Suppose we want the lattice parameter a of ZrTiSi2 (Pmmm) to be 3.7397 Å, give or take 0.0040 Å. What pressure is needed? Calculations with PBE, using SIESTA 5.4.2, will tell us. Each calculation has to use one of the settings listed here: 0, 3, 6, 9 and 12 GPa.

At 0 GPa, the first run comes out at 3.7930 Å. So far the value is too high. Since pressure usually shortens the lattice parameters, the next setting to try is 3 GPa, which gives 3.7774 Å. Using a linear estimate based on the last two runs, the target should lie at about 10.2 GPa. We try 9 GPa, the nearest available setting, which gives 3.7473 Å. That step was in the right direction but fell short, so we continue to 12 GPa, which gives 3.7293 Å. Neither 9 GPa nor 12 GPa gives a result within the tolerance, even though the target of 3.7397 Å lies between them and they are adjacent settings. The closest result is 3.7473 Å, from 9 GPa. If we join the two results with a straight line, the target is reached at about 10.3 GPa.